### Finding the strain along [001] under uniaxial stress at which Ta2O5 (Cm) reaches a target effective hole mass

The task is to tune the strain along [001] under uniaxial stress for Ta2O5 (Cm) until its effective hole mass is 2.38 mₑ, give or take 0.03 mₑ. Each run is a PBEsol calculation in SIESTA. The atomic positions and cells were first relaxed with PBE. Runs are possible only at 0, +1.5, +3 and +4.5 %.

At 0 %, the first run gives 2.16 mₑ. As the first run was made at an end of the range and fell short, there is just one direction left to explore. Trying +3 % gives 2.32 mₑ. The last two runs define a straight line. It meets the target at roughly +4.1 %. At +4.5 %, the nearest setting, we get 2.46 mₑ. No setting meets the target. +3 % and +4.5 % are neighbours, and 2.38 mₑ lies between their results. Neither result is within the tolerance. The closest is +3 %, with 2.32 mₑ. A straight line between the two results reaches 2.38 mₑ at about +3.6 %.